We looked for a crystal with a band gap of 1.5 eV, give or take 0.1 eV, among 11 crystals of space group Cm that contain nitrogen. Candidates were calculated one by one with r2SCAN in GPAW. For the structures, we relied on a prior relaxation with PBEsol. The mean atomic mass is already known for every candidate and is listed below.

```
candidate    mean atomic mass (u)
Y3ScGaInN6                  48.35
Al3InAs3N                   54.32
GaAlN2                      31.18
Sc5AlN6                     27.98
Al2InN3                     35.13
Y3Al5N8                     32.11
Al2Ga9InN12                 40.18
AlGa2N3                     34.74
Al5Ga3N8                    28.51
GaInN2                      53.14
GaAl3N4                     25.84
```

Among crystals of space group Cm that contain nitrogen, a higher mean atomic mass has mostly gone with a smaller band gap in earlier results, and the search uses that as a guide.

We start with Y3Al5N8, which gives 2.3 eV. That is too high, so next comes a crystal with a higher mean atomic mass: Al2Ga9InN12, at 40.18 u. It gives 2.6 eV. With Al2Ga9InN12, the result moved away from the target instead of toward it. The mean atomic mass isn't all that counts, so we go on with the search. Since that is too high, we pick Y3ScGaInN6, whose mean atomic mass is higher at 48.35 u. Its result is 1.5 eV. That matches the target of 1.5 eV, so the search ends here.